Which of 13 crystals that contain indium reaches a minimum optical phonon frequency of 27 cm⁻¹, within 3 cm⁻¹? To answer this, I computed the minimum optical phonon frequency of one candidate at a time with PET-OMat-S in UPET.

The bulk modulus of every candidate is known from earlier calculations and is given in the following table.

```
candidate	structure	bulk modulus (GPa)
CrAlInCu	P4mm	97
Ga3In2As4P	I-4m2	56
AlGa2In3Sb6	P31m	40
ScInB2O6	R-3	151
Sc2GaIn2N5	C2/m	173
InCuAgPt	Pmmm	124
In2S3	R-3c	70
Y2ScInN4	R-3m	163
ScInS2	P6_3/mmc	48
Cr4GaInC2	P-6m2	140
Sc6InN7	R-3m	191
GaIn2TlSb4	Pm	37
Al4InAs2P3	Cm	71
```

Within crystals that contain indium, earlier calculations show that the minimum optical phonon frequency mostly rises together with the bulk modulus, such that a higher bulk modulus means a higher minimum optical phonon frequency. The search followed this trend.

My first calculation was for Sc2GaIn2N5, giving 93 cm⁻¹. This is too high, so I turned to a crystal with a lower bulk modulus: Al4InAs2P3, whose bulk modulus is 71 GPa. It gave 60 cm⁻¹. The value exceeds the target. I therefore chose a candidate with a lower bulk modulus, namely AlGa2In3Sb6 (40 GPa), and obtained 33 cm⁻¹. The result lies above the target, which calls for a lower bulk modulus. I took GaIn2TlSb4, at 37 GPa, and its calculation gave 25 cm⁻¹. This matches the target of 27 cm⁻¹ within the tolerance, so the search ended here after four runs.